### Finding a target density of states near the Fermi level among crystals that contain tantalum

This search goes through 9 crystals that contain tantalum until one reaches a density of states near the Fermi level of 0.413 states/eV per atom within 0.030 states/eV per atom. Calculations use WC in Quantum ESPRESSO, one candidate at a time. The table lists the volume per atom of each candidate, taken from earlier calculations.

| candidate | structure | volume per atom (Å³) |
|---|---|---|
| TaNbC2 | P4/mmm | 11.05 |
| Li2TaZnO4 | P-6m2 | 10.98 |
| TiTa | P4/nmm | 17.19 |
| TaRu3 | Cu3Au type | 14.40 |
| TaSi2 | P6_422 | 14.45 |
| TaWC2 | P-6m2 | 10.84 |
| Ta2V2CN | P3m1 | 12.07 |
| ZrTaC2 | P4/mmm | 11.80 |
| TaFePb2O6 | P4/mmm | 12.56 |

Earlier results for crystals that contain tantalum show that those with a larger volume per atom mostly have a higher density of states near the Fermi level. This guides the choice of the next candidate.

1. Starting with ZrTaC2, we obtain a density of states near the Fermi level of 0.286 states/eV per atom.
2. The result is below the target. We move to a larger volume per atom and try Ta2V2CN (12.07 Å³), which gives 0.436 states/eV per atom.

This crystal meets the target of 0.413 states/eV per atom within tolerance, so the search stops.